You vary the share of Al replaced by Sc for Al3GaIn2N6 (P31m) until its mean nearest-neighbour distance comes to 2.00 Å within 0.01 Å. The calculations run in Quantum ESPRESSO with PBE. For this task, you pick your runs from 0, 33.3, 66.7 and 100 % and from nothing else.

Run one uses 33.3 % and returns 1.98 Å. The result falls short of the target. A second run at 66.7 % shows the direction and gives 2.00 Å. This lies within the tolerance, so the search stops.